This entry follows a search among 9 crystals that contain molybdenum for a mean nearest-neighbour distance of 2.74 Å, to within 0.03 Å. Each candidate was calculated in turn with rSCAN in VASP. For each candidate the mean atomic mass is already known. It is listed here.

```
candidate	structure	mean atomic mass (u)
NiMo	P4/mmm	77.32
WMoAs2P2	Cm	81.93
Ta2WMo2	Fmmm	147.53
VMo3	Fm-3m	84.70
TaMo2B6	R-3m	48.63
NbCr2MoN4	P3m1	43.61
W3Mo	R-3m	161.87
AlNiCuMo	Pmmm	61.29
MoGe2	P6_222	80.40
```

Within crystals that contain molybdenum, the mean atomic mass and the mean nearest-neighbour distance have mostly risen together in earlier results: a higher mean atomic mass, a larger mean nearest-neighbour distance. That helps decide where to look.

1. First in line is AlNiCuMo. Its mean nearest-neighbour distance is 2.61 Å.
2. The value falls short, which points to a crystal with a higher mean atomic mass. Next is MoGe2 (80.40 u), giving 2.65 Å.
3. That is too low, so a crystal with a higher mean atomic mass comes next: VMo3, with a mean atomic mass of 84.70 u. It gives 2.69 Å.
4. Too low, so we looked for a higher mean atomic mass. The choice is Ta2WMo2, whose mean atomic mass is 147.53 u, and the result is 2.72 Å.

So this is the crystal we were after, and no further candidates need checking.